My goal was a volume per atom of 28.16 Å³ for Cs2AgSbCl6 (Fm-3m), within 0.30 Å³, by adjusting the pressure. I did the calculations in VASP at the r2SCAN level. I can't choose the setting freely. The runs can be done at 0, 2, 4 and 6 GPa and at no other values.

I began with 0 GPa, which gave 30.57 Å³. The last result was too high, and since pressure lowers the volume per atom, 4 GPa was the sensible next setting. That run gave 27.61 Å³.

The target lies between the results at 0 GPa and 4 GPa, so I tried 2 GPa, which is between them. It gave 28.87 Å³. I ended without a setting that works. 2 GPa and 4 GPa are adjacent settings whose results bracket 28.16 Å³, yet both miss the tolerance. 4 GPa comes closest at 27.61 Å³, and interpolating linearly puts the target near 3.1 GPa.